Which of 12 crystals that contain bismuth has an elastic constant C11 of 45.54 GPa, to within 7.00 GPa? To answer this, the elastic constant C11 is calculated with SevenNet-0 in SevenNet for one candidate at a time.

The table below lists the mean nearest-neighbour distance of each candidate, taken from earlier calculations.

```
candidate,structure,mean nearest-neighbour distance (Å)
CuBiSe2,R3m,2.59
Fe2RuBiO6,R3,2.06
YPtBi,P4_2/mmc,2.95
Li2NbBiO6,R-3,2.01
NaYBi,I4/mmm,3.23
LaLu2BiO6,P-3m1,2.23
LiBiTe2,R-3m,3.07
Sc2FeBiO6,R3,2.09
GdPtBi,P4_2/mmc,2.97
Pb2Bi,P6/mmm,3.33
KNaBi2O6,R3,2.22
Sc2PdPtBi2,R3m,2.81
```

The choice is guided by a trend in earlier results for crystals that contain bismuth: those with a larger mean nearest-neighbour distance mostly show a lower elastic constant C11.

For LaLu2BiO6, the first candidate, the calculation yields 219.01 GPa.

To lower the result, the search moves to a larger mean nearest-neighbour distance, selecting Pb2Bi (3.33 Å). The value obtained is 46.58 GPa.

This crystal is therefore the one sought, and the search ends.